I wanted to find the biaxial strain in the (0001) plane at which Li2TaNbO6 (R3) has a mean nearest-neighbour distance of 1.9576 Å (tolerance 0.0010 Å), so I ran SIESTA with AM05 at several settings. I can't choose the setting freely. The runs can be done at 0, +0.8, +1.6 and +2.4 % and at no other values.

At 0 %, the first result was 1.9368 Å. The value so far was too low. Since stretching a crystal usually moves its atoms apart, I knew which side to go to, and the next run at +0.8 % gave 1.9434 Å. From a linear estimate based on the last two results, the target should lie near +2.52 %. I ran the closest available setting, +2.4 %, and got 1.9582 Å. Close enough to the target, so I stopped here.